Among 15 crystals of three elements, one with a volume per atom of 20.383 Å³ to within 0.600 Å³ is sought. Each candidate in turn is calculated with PBE in GPAW 26.7.0.

For all candidates, the mean atomic mass is known beforehand. It is listed below.

| candidate | structure | mean atomic mass (u) |
|---|---|---|
| HfTiS4 | I-4m2 | 59 |
| TiVSi2 | P2_1/m | 39 |
| AlCu2Pt | P2/m | 87 |
| LiMg2Au | Heusler | 63 |
| Ga3InSb4 | Amm2 | 101 |
| CrTlS2 | R3m | 80 |
| InBP2 | C2/m | 47 |
| HfSiC2 | P6_3mc | 58 |
| Zr2As2S | P-3m1 | 73 |
| InIrAs | half-Heusler | 127 |
| Ge2N2O | Imm2 | 38 |
| ZrNb2C | P6_3/mmc | 72 |
| NaCuO | P4/mmm | 34 |
| Fe2CoNi | P4/mmm | 57 |
| NbBiTe2 | P-3m1 | 139 |

The choice of candidates rests on earlier results for crystals of three elements: in these, a higher mean atomic mass usually comes with a larger volume per atom. The first candidate is InBP2, whose volume per atom comes out as 17.187 Å³. To raise the value, a crystal with a higher mean atomic mass is needed. LiMg2Au, with 63 u, gives 17.831 Å³. By a linear estimate, a mean atomic mass of about 126 u should meet the target. Among the remaining crystals, InIrAs lies nearest with 127 u. Its result is 20.170 Å³. The value matches 20.383 Å³ within the tolerance, so this is the crystal sought.